## Which of the crystals with the antifluorite structure has the wanted maximum zone-centre phonon frequency without LO shift

I looked for a crystal among 14 crystals with the antifluorite structure whose maximum zone-centre phonon frequency without LO shift is 522.71 cm⁻¹, allowing 8.00 cm⁻¹ either way, using PET-OMat-S in UPET on one candidate at a time.

The mean nearest-neighbour distance of each candidate is known from earlier calculations:

| candidate | mean nearest-neighbour distance (Å) |
|---|---|
| Ti2Ni | 2.531 |
| Mg2Si | 2.757 |
| In2Ir | 2.781 |
| Hg2Pt | 2.826 |
| Li2O | 2.003 |
| Pt2Si | 2.482 |
| Al2Mo | 2.631 |
| V2Ni | 2.418 |
| Zn2Ge | 2.620 |
| In2Si | 2.938 |
| Al2Ni | 2.458 |
| Sn2C | 2.750 |
| In2Ag | 2.910 |
| In2Sn | 3.152 |

For crystals with the antifluorite structure, earlier results suggest that the maximum zone-centre phonon frequency without LO shift is mostly lower when the mean nearest-neighbour distance is larger. I pick the next candidate with this in mind.

Starting with Hg2Pt, I obtain a maximum zone-centre phonon frequency without LO shift of 107.88 cm⁻¹. The value falls short, so the next candidate is Li2O, with the smaller mean nearest-neighbour distance of 2.003 Å. I get 525.12 cm⁻¹. Li2O meets the target with 525.12 cm⁻¹, after two runs.